We searched for the biaxial strain in the (0001) plane that brought the minimum optical phonon frequency of PtS2 (CdI2 type) to 291 cm⁻¹, to within 1 cm⁻¹, using PBE+D3(BJ) calculations in VASP. Only a fixed set of settings was available for the simulations: -1, 0, +1 and +2 %.

The search began at 0 %, which gave 295 cm⁻¹. The value was above the target, but one run gave no direction, so the next was made at +2 %, giving 282 cm⁻¹. According to a linear estimate from the last two points, the target lay at about +0.6 %. The run at +1 %, the nearest setting, gave 291 cm⁻¹. That was close enough to 291 cm⁻¹, and the search ended after three runs.